We seek a crystal with a change in volume per atom of 0.510 %, within 0.050 %, among 8 hafnium-doped crystals. Each candidate is calculated in turn with SG4, using VASP 6.6.1.

The distance to the site's neighbours of every candidate is known from earlier calculations. The following table collects these values.

```
candidate   crystal structure                      defect  mean distance to neighbours (Å)
ZrNi2Si2               I4/mmm  Hf-doped, cell of 25 atoms                           2.9577
ZrGeO4                 I4_1/a  Hf-doped, cell of 24 atoms                           2.1798
Nb3Si                   Pm-3n  Hf-doped, cell of 32 atoms                           2.9678
Zr5Ga2C3                 R-3m  Hf-doped, cell of 30 atoms                           2.3480
Cu2ZnSnSe4              I-42m  Hf-doped, cell of 40 atoms                           2.5294
Sc2C                CdI2 type  Hf-doped, cell of 27 atoms                           2.1964
TaCo3              Cu3Au type  Hf-doped, cell of 32 atoms                           2.5714
TiCo2             cubic Laves  Hf-doped, cell of 24 atoms                           2.7922
```

Earlier work on hafnium-doped crystals links the distance to the site's neighbours to the change in volume per atom. Where the distance to the site's neighbours is larger, the change in volume per atom is mostly larger as well. This guides the selection.

The calculation begins with Hf-doped Zr5Ga2C3 and yields -0.247 %. This result is too low. A crystal with a larger distance to the site's neighbours is taken next. This is Hf-doped TiCo2, with a distance to the site's neighbours of 2.7922 Å, and it gives 1.311 %. The last two results define a straight line that meets the target at a distance to the site's neighbours near 2.5638 Å. The candidate Hf-doped TaCo3, with 2.5714 Å, comes closest. The calculation gives 0.530 %. It meets the target of 0.510 % within the tolerance. The search ends after three runs.